Tuning the bulk modulus of RbF (rock salt) through the share of F replaced by Br

At which share of F replaced by Br does RbF (rock salt) reach a bulk modulus of 14.93 GPa, within 0.50 GPa? This is answered with PBEsol calculations in VASP. Only the settings 0, 25, 75 and 100 % are available for calculation.

A first calculation at 0 % gives 29.54 GPa.

A value that is too high at the end of the range leaves only one direction open. This was the case for the first run. The next run used 75 %. The calculation gave 15.11 GPa. The target is met within the tolerance. The search ends with this run.